The question here concerns MoN (NiAs type): for what strain along [0001] under uniaxial stress is its transverse strain equal to -0.318 %, within 0.070 %? I address it with PBE, as implemented in GPAW. The available data are limited to the settings -2.4, -1.2, +1.2 and +2.4 %.

I started the search at -2.4 %, where the value comes out as 0.703 %. The search has so far produced a value that is too high. As a crystal that is stretched in one direction usually shrinks across it, the setting to try next is +1.2 %. Its result is -0.342 %.

With this result inside the tolerance, no further runs are needed. The search took two runs. An interpolation between the runs puts the setting for exactly -0.318 % at roughly +1.12 %.